At which strain along [001] under uniaxial stress does the uniaxial stress of W5Te8 (C2/m) reach 1.51 GPa, within 0.10 GPa? This is determined by calculations with PET-OMat-S in UPET 0.3.1. Runs are possible only at the following settings: -1.5, -0.75, +0.75 and +1.5 %.

Run 1, at -0.75 %: -0.73 GPa. The value so far is too low. Since more stretching needs more tensile stress, the next setting was taken on the side this indicates: +0.75 %, which gave 0.74 GPa. The linear estimate is about +1.54 %. Nearest setting: +1.5 %. Result: 1.48 GPa. This is within the tolerance, and the search ends.